# Finding the shear strain between [001] and [110] that gives LiAl3 (Cu3Au type) a wanted minimum optical phonon frequency

Question: what shear strain between [001] and [110] gives LiAl3 (Cu3Au type) a minimum optical phonon frequency of 210 cm⁻¹, within 1 cm⁻¹? Runs at several settings with r2SCAN+D3(BJ)-ATM in the unnamed code answer it. Possible runs are restricted to the settings 0, +2.25, +4.5 and +6.75 %.

We start at 0 % and obtain 232 cm⁻¹. First run: extreme setting, value too high. Only the settings on one side remain, so +4.5 % comes next. Result: 222 cm⁻¹.

The change went the right way, so we go on to +6.75 %. The result is 210 cm⁻¹. With this, the target 210 cm⁻¹ is met within the tolerance. The search is complete.